SrFeCO2 (P4/mmm): setting the volume per atom by biaxial strain in the (100) plane

Our goal here: a volume per atom of 12.21 Å³ for SrFeCO2 (P4/mmm), within 0.01 Å³, by choosing the right biaxial strain in the (100) plane. All runs are done with SevenNet-l3i5 in SevenNet 0.13.0. The settings we are able to run are -1.2, 0, +1.2 and +2.4 %, and no others.

At 0 %, our first calculation gives 12.12 Å³. The result so far is too low. Since stretching a crystal usually gives it more volume, the next run uses +1.2 %, which gives 12.21 Å³. This value is close enough to the target, and we stop after two runs.